The aim of this search is to find the biaxial strain in the (0001) plane at which the band gap of Si7SnC8 (R3m) reaches 0.280 eV, within 0.010 eV. The question is answered with PBE calculations in VASP 6.6.1. Only the settings -1, -0.5, 0, +0.5 and +1 % are available for the runs.

As a starting point, a run at 0 % yields 0.381 eV. The value lies above the target. Since one run alone does not indicate the direction to take, a second calculation is done at -1 %, which gives 0.247 eV.

The target lies between the results at -1 % and 0 %, so the next run is made at -0.5 %, between the two. It gives 0.316 eV. Between the neighbouring settings -1 % and -0.5 %, the result passes through the target of 0.280 eV, but neither setting itself lies within the tolerance. A straight line between their results suggests the target would be reached at about -0.76 %. The closest actual result is that of -1 %, namely 0.247 eV.